**Screening crystals of space group Imm2 for a target maximum zone-centre phonon frequency without LO shift**

We look among 11 crystals of space group Imm2 for one with a maximum zone-centre phonon frequency without LO shift of 525.91 cm⁻¹, within 9.00 cm⁻¹. The maximum zone-centre phonon frequency without LO shift is calculated for one candidate at a time, with MACE-MPA-0 in MACE 0.3.16.

Earlier calculations give the volume per atom of each candidate:

| candidate | volume per atom (Å³) |
|---|---|
| CaZn2TeS2 | 26.812 |
| Al3CoNi | 13.184 |
| SiGeSn2S8 | 21.959 |
| TaNbP2 | 15.485 |
| Ga3BiAsP | 25.427 |
| Hf2GeC | 15.043 |
| TaNb3C4 | 11.758 |
| VW3Si4Ge4 | 14.208 |
| ZrTiMoN3 | 10.717 |
| Zr2VCN2 | 11.428 |
| NiIrRuSi6 | 14.807 |

In earlier results for crystals of space group Imm2, a lower maximum zone-centre phonon frequency without LO shift mostly comes with a larger volume per atom. Candidates are chosen with this in mind.

We start with Zr2VCN2. It gives 549.84 cm⁻¹. Since the value is too high, we try Al3CoNi. Its volume per atom of 13.184 Å³ is larger. The result is 345.57 cm⁻¹. Linear estimate: a volume per atom of about 11.634 Å³. Nearest remaining candidate: TaNb3C4, at 11.758 Å³. Result: 524.13 cm⁻¹. This crystal matches the target of 525.91 cm⁻¹. No further candidates are needed.